# Search over biaxial strain in the (0001) plane for a chosen phonon-limited resistivity at 300 K of Os (hcp)

Target: a phonon-limited resistivity at 300 K of 7.10 μΩ cm for Os (hcp), within 0.08 μΩ cm. Calculations with r2SCAN in the unnamed code search over biaxial strain in the (0001) plane. Available settings for runs: -1.6, -0.8, 0, +0.8 and +1.6 %, and none in between.

Run one: 0 %, with 7.33 μΩ cm. One run cannot tell which way lowers the value. A run at +1.6 % gives 8.30 μΩ cm. The last step went the wrong way, so −0.8 %, on the other side, is next. It gives 6.91 μΩ cm. The search ends without a match. The target of 7.10 μΩ cm falls between the results for −0.8 % and 0 %, both outside tolerance. −0.8 % comes closest with 6.91 μΩ cm, and linear interpolation puts the target at about −0.44 %.

Every run described, listed in order:

\begin{tabular}{lr}
\hline
strain (\%) & resistivity from phonons at 300 K (μΩ cm) \\
\hline
0 & 7.33 \\
1.6 & 8.30 \\
-0.8 & 6.91 \\
\hline
\end{tabular}